Runs with PBEsol in VASP 6.6.1 are to find the biaxial strain in the (0001) plane at which the mean nearest-neighbour distance of In2CS (R3m) is 2.2762 Å, within 0.0020 Å. Runs are possible only at -2, -1, 0, +1 and +2 %.

The first setting, 0 %, gives 2.2688 Å. Because stretching a crystal usually moves its atoms apart and the current value is too low, +2 % is tried next. It gives 2.2855 Å. A straight line through the last two runs reaches the target near +0.9 %. The nearest available setting is +1 %, which gives 2.2772 Å. This lies within tolerance. No further runs are needed.